The biaxial strain in the (100) plane at which the strain normal to the plane of In6Sb3As2P (Cm) reaches -0.26 %, within 0.06 %, is determined from r2SCAN calculations performed with VASP. No settings other than -1, -0.5, +0.5 and +1 % were available for the calculations.

The search is started at +1 %, where -0.48 % is obtained.

Because a crystal that is stretched in a plane usually gets thinner across it and the current value was too low, +0.5 % was chosen for the next run, giving -0.27 %. This result is within the tolerance, so the search was concluded.